Here 15 crystals of space group R-3m are searched for a shear modulus of 134.5 GPa, within 6.0 GPa, with one candidate at a time calculated by PET-MAD-S 1.6 in UPET.

Listed below is the volume per atom of each candidate, taken from earlier calculations.

```
candidate  volume per atom (Å³)
ZrTa4C5                    11.5
YHfC2                      14.3
Ti6NbN7                     9.7
ZrHf4N5                    11.7
Ag2BrF                     18.8
ScZrN2                     11.7
BaSrI2F2                   32.0
Sc3In2N5                   11.8
Al2In5N7                   11.4
TiTaSi2                    16.5
PtPb3S8                    25.2
Ga2TeS                     21.5
Sc3AlN4                    10.5
ScHfH4                      8.8
SrZrSb2                    30.3
```

Among crystals of space group R-3m, a larger volume per atom has mostly gone with a lower shear modulus in earlier results, and this guides the search. To begin with, YHfC2 is calculated and yields 106.0 GPa. The value falls short, so the choice falls on a smaller volume per atom: Sc3AlN4 (10.5 Å³) yields 163.2 GPa. Linear estimation from the last two results suggests a volume per atom of about 12.4 Å³. Nearest among those left is Sc3In2N5, with 11.8 Å³, which gives 123.3 GPa. Since the result is too low, the next candidate has a smaller volume per atom. This is ZrTa4C5, at 11.5 Å³, and it gives 148.5 GPa. With the result above the target, ZrHf4N5 is chosen for its larger volume per atom of 11.7 Å³. It gives 130.7 GPa. Since this is within the tolerance of the target value, this crystal is the one that was looked for, found after five runs.